At which share of Ti replaced by Sn does TiSeS (single layer) have a lattice parameter a of 3.623 Å, within 0.020 Å? The calculations below, done with PBE in the unnamed plane-wave code, answer this. Settings other than 0, 33.3, 66.7 and 100 % cannot be run.

The first run, at 100 %, gives 3.785 Å. With the first run at the limit of the range giving a value that was too high, every remaining setting lies on one side of it. Next in line was 66.7 %, which gave 3.732 Å. Since the last step helped but not enough, the next setting is 33.3 %, which gives 3.616 Å. This lies within the tolerance of the target, which ends the search. An interpolation between the runs places exactly 3.623 Å at about 35.3 %.